Our task is to find, among 13 point defects in crystals that contain aluminium, a crystal with a maximum gap near the Fermi level of 1.39 eV, within 0.10 eV. Each candidate is calculated in turn with r2SCAN, using the unnamed code. The following table summarises the distance to the site's neighbours for all candidates, as obtained in earlier calculations.

| candidate | crystal structure | defect | mean distance to neighbours (Å) |
|---|---|---|---|
| Al2InN3 | Cm | S-doped, cell of 36 atoms | 2.2961 |
| Al4Ga3P7 | R3m | Pb-doped, cell of 42 atoms | 2.6674 |
| Al2GaInN4 | P-42m | Sn-doped, +1% biaxial strain in the (001) plane, cell of 32 atoms | 2.1089 |
| ZnAlGaO4 | Imma | In-doped, cell of 28 atoms | 2.0856 |
| AlAgHg2S4 | I-42m | Sb-doped, cell of 32 atoms | 2.6727 |
| AlGaIn2As2P2 | Fmm2 | Pb-doped, cell of 32 atoms | 2.7329 |
| Zn2AlCuS4 | I-42m | Pb-doped, cell of 40 atoms | 2.6612 |
| ZnAlNO | Pca2_1 | As-doped, cell of 32 atoms | 2.2906 |
| YAlO3 | R32 | 16.7% N | 2.1063 |
| GaAlSb2 | R3m | Ti-doped, cell of 28 atoms | 2.7173 |
| NbAlO4 | C2/m | P-doped, cell of 48 atoms | 2.2757 |
| AlGaO3 | R3c | Ge-doped, cell of 40 atoms | 2.0402 |
| Al2AsP | Pm | Te-doped, cell of 48 atoms | 2.6656 |

Since earlier results for point defects in crystals that contain aluminium mostly pair a larger distance to the site's neighbours with a smaller maximum gap near the Fermi level, we can use the distance to the site's neighbours to steer the search among these candidates.

1. Beginning with Pb-doped Al4Ga3P7, we find a maximum gap near the Fermi level of 1.14 eV.
2. To raise the result, a candidate with a smaller distance to the site's neighbours is selected: Pb-doped Zn2AlCuS4 (2.6612 Å), giving 1.48 eV.

The result lies close enough to the target of 1.39 eV, and this crystal is therefore the one sought.